This entry seeks the pressure at which ZnAl2O4 (spinel) has a lattice thermal conductivity at 300 K of 30 W/(m K). A deviation of 1 W/(m K) is accepted. The runs use PBEsol in Quantum ESPRESSO. Runs are available only at the following settings: 0, 3, 6 and 12 GPa.

The first run, at 0 GPa, gives 28 W/(m K).

The first setting tried was the outermost one available. The value it produced was too low. Only one direction is left open. The next run uses 6 GPa and returns 34 W/(m K).

A straight line through the last two runs reaches the target at about 2.0 GPa. The nearest available setting is 3 GPa. It gives 31 W/(m K).

The result matches the target of 30 W/(m K) within the tolerance. The search stops after three runs.

All runs described above appear in the following table. They are given in the order of execution.

```
pressure (GPa)  lattice thermal conductivity at 300 K (W/(m K))
0                                                            28
6                                                            34
3                                                            31
```